Using PBE in VASP 6.6.1, the density of Mn3GaN (Pm-3m) is calculated at several values of the biaxial strain in the (001) plane until it comes to 7.664 g/cm³, within 0.010 g/cm³. The available settings are 0, +0.5, +1 and +1.5 %. Runs at other values are not possible.

The first run, at 0 %, gives 7.687 g/cm³.

So far the result is too high. From physics we know that stretching a crystal usually lowers its density. Following that, the next run is at +1 %, which gives 7.574 g/cm³.

With the target between the values at 0 % and +1 %, the next calculation is at +0.5 %. It gives 7.630 g/cm³.

No available setting meets the tolerance. The target 7.664 g/cm³ falls between the results of the neighbouring settings 0 % and +0.5 %. Of these, 0 % comes closest, at 7.687 g/cm³. Drawing a straight line between the two results, the target would be reached at about +0.20 %.